Finding the biaxial strain in the (100) plane that gives Sr3CdFe2O6 (C2/m) a chosen maximum atomic spin moment

For Sr3CdFe2O6 (C2/m), the question is which biaxial strain in the (100) plane gives a maximum atomic spin moment of 2.88 μB within 0.03 μB. It is answered with PBE calculations, run in VASP. For this question the available settings are -1.6, -0.8, 0, +0.8 and +1.6 %. No other values can be computed.

Starting at +1.6 %, the calculation gives 3.03 μB.
The search began at the edge of the available settings, where the result came out too high. This leaves one direction open, and the run with 0 % gives 2.99 μB.
The result approached the target but fell short, so the search continues at -0.8 %, which gives 2.96 μB.
The value moved toward the target without reaching it. Going further, to -1.6 %, gives 2.81 μB.
The target of 2.88 μB falls between the results for -1.6 % and -0.8 %, which are adjacent settings, and neither result is close enough. Of the two, -1.6 % comes nearest with 2.81 μB. Interpolating linearly, the target would be met at roughly -1.23 %.